For ZnS (wurtzite), the pressure should reach 3.7 GPa, within 0.2 GPa. The biaxial strain in the plane normal to [001] needed is found with LDA in the unnamed code. Calculations are available only at -3, -2.4, -1.8, -1.2 and −0.6 %.

At −0.6 %, the first run gives 0.7 GPa.

−1.2 % comes next and gives 1.4 GPa. It was chosen because the value so far is too low and stretching a crystal lowers the pressure in it.

A straight line through the last two runs reaches the target at about −3.17 %. The nearest available setting, −3 %, gives 3.7 GPa.

That is close enough to 3.7 GPa. The search needed three runs in all.